The question is this. At which biaxial strain in the (001) plane does the volume per atom of W2MoO9 (Cmmm) reach 14.61 Å³, within 0.07 Å³? We answer it with calculations using PET-OMat-S in UPET 0.3.1. The available settings are limited to -4.5, -3, -1.5 and 0 %. Other settings cannot be computed.

Our first run is at 0 %. It yields 15.50 Å³. Here the result is too high. Since stretching a crystal usually gives it more volume, we can tell where to look rather than guess. The next run uses -3 %, and it yields 14.62 Å³. We are now within the tolerance, and the search is complete.